# Finding the pressure that gives KSnI2Br (Amm2) the wanted density

Using r2SCAN in VASP 6.6.1, we looked for the pressure at which the density of KSnI2Br (Amm2) comes to 4.14 g/cm³, allowing a deviation of 0.05 g/cm³. Calculations are available only at 0, 1.5, 3 and 6 GPa, so the answer is limited to these settings.

A first calculation at 1.5 GPa yields 3.86 g/cm³.

Given that pressure raises the density, a value that is too low points toward 6 GPa, and the run there gave 4.48 g/cm³.

A linear estimate from the last two runs points to about 3.5 GPa. We used 3 GPa, as near to this as possible, and found 4.11 g/cm³.

That is close enough to the target, 4.14 g/cm³, and the search stops here after three runs.